**Biaxial strain in the (0001) plane needed for a chosen mean nearest-neighbour distance in WS2 (R3m)**

Which biaxial strain in the (0001) plane brings the mean nearest-neighbour distance of WS2 (R3m) to 2.4109 Å within 0.0020 Å? Runs with rev-vdW-DF2 in Quantum ESPRESSO answer this. The available settings are -2.4, -1.2, 0, +1.2 and +2.4 %. No other settings can be run.

First run: +2.4 %, giving 2.4337 Å. Because stretching a crystal usually moves its atoms apart, a result that is too high calls for a move toward 0 %. That run gives 2.4171 Å. From the last two runs, a straight line hits the target at roughly -0.9 %. At -1.2 %, the closest setting, the result is 2.4096 Å. That matches 2.4109 Å within the tolerance, and the search is done.